# Density of TaW6 (I4/mmm) as a function of biaxial strain in the (001) plane

A target density of 18.62 g/cm³, with a tolerance of 0.03 g/cm³, is set for TaW6 (I4/mmm). The required biaxial strain in the (001) plane is located by calculations with PET-MAD-S 1.6 in UPET. The available settings are limited to -1.5, -0.75, 0, +0.75 and +1.5 %.

At 0 %, a value of 18.81 g/cm³ is obtained in the first run.

The value obtained so far is too high. Since stretching a crystal usually lowers its density, +1.5 % was run next, and 18.48 g/cm³ was obtained.

A straight-line estimate through the last two points gives about +0.86 %. The nearest available setting is +0.75 %, and it yields 18.64 g/cm³.

With this, 18.62 g/cm³ is reached within the tolerance, and no further setting is tried.